Calculations with SevenNet-l3i5 in SevenNet were run one candidate at a time to find which of 12 crystals that contain tin had an elastic constant C12 of 87.8 GPa, within 4.0 GPa.

The table below gives the volume per atom for each candidate, taken from calculations made earlier.

```
candidate         structure  volume per atom (Å³)
Fe6SiSn                R-3m                12.454
Cd2Sn2C3                R3m                16.968
Co2AuSn               P-6m2                17.062
Cu2AgSn2               P3m1                19.141
CuPd5Sn6              P-3m1                20.454
GeSn            zinc blende                28.922
KSnF3      cubic perovskite                20.868
Sn2TeS               P4/mmm                28.821
HfSnO4              P-42_1m                12.688
InNi3Sn2             P6/mmm                17.561
Ni3Sn2Sb             P6/mmm                17.906
Sc2Sn2O7              Fd-3m                12.143
```

For crystals that contain tin, earlier results had shown that the volume per atom and the elastic constant C12 mostly moved in opposite directions, with a larger volume per atom giving a lower elastic constant C12. We relied on this when choosing.

The search began with Fe6SiSn. Its elastic constant C12 was calculated as 129.4 GPa. With the result too high, we chose Ni3Sn2Sb, whose volume per atom of 17.906 Å³ was larger. Its calculation gave 96.7 GPa. Drawing a straight line through the last two results gave a volume per atom of about 19.390 Å³ for the target. We chose Cu2AgSn2, whose volume per atom of 19.141 Å³ was nearest among those left, and obtained 88.2 GPa. With this result close enough to 87.8 GPa, the search among the crystals was complete.